Selection from crystals that contain silver by effective electron mass

Using VASP 6.6.1 with PBEsol, the effective electron mass was computed candidate by candidate to find which of 14 crystals that contain silver comes to 0.511 mₑ within 0.020 mₑ.

Earlier calculations provide the minimum direct gap of each candidate, as given in the table below.

```
candidate           minimum direct gap (eV)
CuAgBrCl (P3m1)                         0.3
Zr2AlAgO6 (Pmm2)                        1.6
AgSnBO4 (I-4)                           0.9
Cs2InAgF6 (Fm-3m)                       1.9
Mg2GaAgS4 (I-42m)                       2.1
Li5AgCl6 (P-3m1)                        3.4
AgCNO (R3m)                             1.7
Ag3AsO3 (R3c)                           2.2
Ag3PO3 (R3c)                            1.4
Mg2Ag2CS (P4mm)                         0.4
Cs2YAgCl6 (P4/mmm)                      2.4
GaAgSnS4 (I-4)                          1.4
TlAg2I3 (Cmcm)                          2.0
Ag6HgCl8 (Fm-3m)                        0.8
```

Since, for crystals that contain silver, a larger minimum direct gap has mostly been found together with a larger effective electron mass, this trend served as a guide for the choice.

The search opens with CuAgBrCl, whose effective electron mass comes out at 0.140 mₑ. Since the value is below the target, the next choice is Ag3PO3, whose minimum direct gap is larger at 1.4 eV. The result is 0.514 mₑ. Because this result lies within the tolerance, this crystal is the one sought, identified after two runs.